### Which biaxial strain in its plane yields the wanted mean nearest-neighbour distance for GeS (single layer)

The mean nearest-neighbour distance of GeS (single layer) should come to 2.3694 Å, within 0.0005 Å. The biaxial strain in its plane that achieves this is sought with PBEsol in Quantum ESPRESSO 7.5. Runs are possible only at -1.2, 0, +1.2 and +2.4 %.

Starting at 0 % yields 2.3757 Å. The value exceeds the target. To find the direction, a second run is made at −1.2 %. Result: 2.3793 Å. From the last two runs, a linear estimate gives roughly +2.1 %. +2.4 % is the nearest setting on offer, and it yields 2.3695 Å. That is within the tolerance of the target, so the search ends.